Reaching a target density of states near the Fermi level in HfWSiC (R3m) by adjusting the strain along [1-100] under uniaxial stress

This section asks what strain along [1-100] under uniaxial stress brings the density of states near the Fermi level of HfWSiC (R3m) to 0.389 states/eV per atom. A tolerance of 0.006 states/eV per atom applies, and the calculations use PBEsol in the unnamed code. Runs can be carried out at -2, -1, 0, +1 and +2 %, and at no other setting.

The search begins at 0 %, which yields 0.400 states/eV per atom. This value is too high. One run does not show which way to move, so a second run is made at -1 %. It gives 0.434 states/eV per atom. The last change took the value further from the target. The setting is moved to the other side, to +1 %. The result is 0.369 states/eV per atom. Between 0 % and +1 % there is no further setting to try. The target of 0.389 states/eV per atom lies between their results, yet both miss the tolerance. The nearer result, 0.400 states/eV per atom, belongs to 0 %. A linear estimate puts the crossing at about +0.4 %.